# Which of the crystals of space group P4/mmm that contain rhodium has the desired Debye temperature

This section searches 13 crystals of space group P4/mmm that contain rhodium for one with a Debye temperature of 451.21 K, to within 7.00 K. Candidates are calculated one at a time with PET-OMat-S in UPET.

For each candidate, the volume per atom is already known from earlier calculations. These values are listed below.

```
candidate,volume per atom (Å³)
TiRh2W,14.91
TaCo2Rh,12.99
AlRh2Ir,14.01
Al6PtRh4Ir,13.76
NbCo2Rh,13.07
Al4CuRh,16.73
Al2RhRu,13.49
Ta2Al5Rh,15.95
TaVRh2,14.79
TaNbRh6,14.78
Al3Rh2Ru,13.50
Al3Ni2Rh,12.56
Al2RhIr,13.61
```

Among crystals of space group P4/mmm that contain rhodium, earlier results show that those with a larger volume per atom mostly have a lower Debye temperature. This trend guided the choice of candidates. For Al6PtRh4Ir, the first candidate, the Debye temperature is 350.77 K. With the result too low, Al3Ni2Rh is chosen next for its smaller volume per atom of 12.56 Å³. It gives 490.42 K. A linear estimate from the two most recent results places the target near a volume per atom of 12.90 Å³. Among the crystals left, TaCo2Rh, with 12.99 Å³, is closest and yields 455.96 K. This value meets the target within the tolerance, so this crystal is the one being looked for.